## Screening crystals that contain arsenic by effective electron mass

For 8 crystals that contain arsenic, an effective electron mass of 0.15 mₑ is sought, within 0.01 mₑ. One candidate at a time is calculated, using PBEsol in GPAW 26.7.0. A separate method, r2SCAN, was used earlier to relax the structures. Earlier calculations give the following values of band gap for the candidates.

| candidate | band gap (eV) |
|---|---|
| Al4In2As3P3 (Cm) | 1.20 |
| Al2Ga2SbAs2P (Ama2) | 0.70 |
| Al4Sb2AsP (Pm) | 0.39 |
| MgAg2HgAs2S6 (P1) | 1.42 |
| Al2Ga4As3P3 (P1) | 1.27 |
| AlGa2As3 (Cc) | 0.92 |
| B4AsP3 (Cm) | 1.03 |
| Y2Mg3As4 (P-43m) | 1.25 |

Among crystals that contain arsenic, a larger band gap has mostly been found together with a larger effective electron mass. The choice of candidates is guided by this. The first candidate is Y2Mg3As4. Its effective electron mass comes out as 0.43 mₑ. The result is too high. A smaller band gap is therefore sought. Al4Sb2AsP is chosen (0.39 eV), and it gives 0.13 mₑ. The result is too low. A larger band gap is therefore sought. Al2Ga2SbAs2P is chosen (0.70 eV), and it gives 0.15 mₑ. With this crystal, the search is complete after three runs.